Here is the question. Which of these 15 crystals that contain oxygen has a minimum direct gap of 3.62 eV, within 0.10 eV? We calculate the minimum direct gap one candidate at a time, with HSE06@PBE in GPAW 26.7.0. Before these calculations, the crystal structures had been relaxed. The method for that was PBEsol. Before any run, we have the mean atomic mass of each candidate. It is listed below.

```
candidate	structure	mean atomic mass (u)
K2PNO6	Pm	21.92
NbGaPb2O6	P4/mmm	67.30
Li6AsClO5	F-43m	17.85
CaMoPb2O6	Fm-3m	64.64
BaCaSn2O6	Imm2	51.08
Li2H2SeO5	P2_1	17.49
Cs3As5O9	P31m	53.96
LiNbO3	P4mm	29.57
Zn3CdO4	P3m1	46.57
MgO	rock salt	20.15
YGaO3	P3m1	41.33
Hf3GeO8	Pmm2	61.34
Sr3HfSn2O9	P4/mmm	54.85
TaAlO4	Pc	45.32
ZnSiO3	R32	28.29
```

For crystals that contain oxygen, a higher mean atomic mass mostly goes with a smaller minimum direct gap. That is what earlier results show. So it guides which candidate we pick.

The first candidate is Sr3HfSn2O9. Its minimum direct gap comes out at 4.07 eV.

Above target. We go to Hf3GeO8, with its higher mean atomic mass of 61.34 u, and get 3.64 eV.

This meets 3.62 eV within the tolerance. So the search has found its crystal.